We want to find, among 13 crystals that contain tungsten, one whose formation energy is 0.54 eV/atom to within 0.04 eV/atom. Each candidate is calculated in turn with PW91 in VASP. The table below collects the volume per atom for every candidate, taken from earlier calculations.

| candidate | structure | volume per atom (Å³) |
|---|---|---|
| TaW5 | Cmmm | 16.52 |
| W2MoSi4Ge2 | C2 | 14.29 |
| W2Mo | Fmmm | 16.12 |
| TaNb3W4 | Cmmm | 17.08 |
| WMoSi2C4 | P3m1 | 11.80 |
| W2MoSi6 | C222 | 13.66 |
| ZrW2Mo | P2/m | 17.13 |
| Zr3Co2WSi3 | Amm2 | 15.60 |
| Ru2W | I4/mmm | 15.30 |
| Ta2WN3 | P-6 | 11.41 |
| VW2Si5Ge | I4mm | 13.80 |
| WBiSb | Pmn2_1 | 25.73 |
| NbAlW3N5 | P3m1 | 10.29 |

To pick candidates, we rely on what earlier results for crystals that contain tungsten show: those with a larger volume per atom mostly also have a higher formation energy.

A first calculation for ZrW2Mo gives a formation energy of 0.07 eV/atom. Below target. The next choice is WBiSb, with a larger volume per atom of 25.73 Å³. Its result is 0.56 eV/atom. Since the result agrees with the target value, 0.54 eV/atom, within the tolerance, this is the crystal we wanted.